# Picking from crystals of space group Pm by bulk modulus

The question now is which of 14 crystals of space group Pm has a bulk modulus of 155 GPa, to within 4 GPa. I calculate the bulk modulus with PET-OMAD-S in UPET 0.3.1, one candidate at a time.

Here is the volume per atom of each candidate, as found in earlier calculations.

| candidate | volume per atom (Å³) |
|---|---|
| AlGa3Sb3P | 26.352 |
| SiSnPbC | 22.231 |
| Al3In3Sb5P | 29.938 |
| Al6AsN5 | 12.056 |
| AlGaIn2Sb3As | 30.010 |
| Si7GeSn4 | 24.483 |
| Ge5Pb3 | 28.241 |
| GaIn3SbAs2P | 27.515 |
| Al8Sb3As2P3 | 24.043 |
| AlGaIn6P8 | 24.091 |
| Al10Sb5As2P3 | 24.947 |
| Si3Ge3Sn2 | 24.381 |
| NbWMo2 | 15.902 |
| Si7Ge | 20.312 |

I rely on a pattern seen earlier for crystals of space group Pm: those with a larger volume per atom mostly show a lower bulk modulus.

My first choice is Al3In3Sb5P, with a result of 49 GPa.

Too low, then. I move to Si7Ge, whose volume per atom is smaller at 20.312 Å³, and get 83 GPa.

The result is too low. The next candidate should have a smaller volume per atom, so I take Al6AsN5, with 12.056 Å³, and obtain 157 GPa.

That is within the tolerance, so this is the crystal I was looking for.